We searched for the biaxial strain in the (0001) plane that gave Mo2Se3S (P-6m2) a minimum direct gap of 1.091 eV, within 0.020 eV. The calculations used LDA in CP2K 2026.2. We did not relax the structures here. That had been done earlier with PBE+D3(BJ). The answer had to come from runs at -1.5, -0.75, 0, +0.75 and +1.5 %. Those were the only settings allowed.

We started at +1.5 %. The result was 0.735 eV. The first run sat at the edge of the available settings, and its value came out too low. That left one side to search. +0.75 % came next and gave 0.814 eV. We drew a straight line through the last two results. It hit the target near -1.88 %. We ran the closest setting, -1.5 %, and got 1.080 eV. With 1.080 eV at -1.5 %, the target was met. In total we made three runs.